Al2SbAs (C222): volume per atom against strain along [100] under uniaxial stress

We look for the strain along [100] under uniaxial stress at which Al2SbAs (C222) has a volume per atom of 26.75 Å³. A deviation of up to 0.03 Å³ is accepted. Each run is a PBE calculation with CP2K 2026.2. The list of possible settings is fixed: -4.5, -3, -1.5 and 0 %. Runs at other settings are not possible.

Starting point: 0 %. This gives 26.81 Å³. The last result is too high. The relevant physics is that stretching a crystal usually gives it more volume. −3 % lies on the side this suggests. Its result is 26.52 Å³. The results at −3 % and 0 % bracket the target. We try −1.5 %, which lies in between. The result is 26.66 Å³. −1.5 % and 0 % are neighbours among the available settings. Their results bracket the target of 26.75 Å³. Neither result is close enough. The better of the two is 0 %, which gives 26.81 Å³. On a straight line between them, the target would sit at about −0.6 %.